The mean nearest-neighbour distance of Al3GaO6 (R-3) is to be brought to 1.8731 Å, with a tolerance of 0.0005 Å, by varying the strain along [11-20] under uniaxial stress. All values are obtained from PET-OMAD-S calculations in UPET 0.3.1. Calculations can be carried out at the following settings only: -1, 0, +1 and +2 %.

The search is begun at 0 %, where 1.8707 Å is found.

The next setting is fixed by the observation that stretching a crystal usually moves its atoms apart. As the present value is too low, the run is made at +1 %. It gives 1.8728 Å. Since this lies within the tolerance, no further run is needed.